Search over biaxial strain in its plane for GaGeSbTe4 (single layer). Goal: film height = 10.53 Å within 0.02 Å. Runs: PBE, VASP. Runs are available only at 0, +1.2, +2.4 and +3.6 %.

At +1.2 %: 10.40 Å. Too low. One run does not show the direction, so a second run at +3.6 %: 10.16 Å. A line through the last two results gives about -0.1 %. Nearest setting is 0 %, result 10.52 Å. The result is close enough to 10.53 Å. Search ends.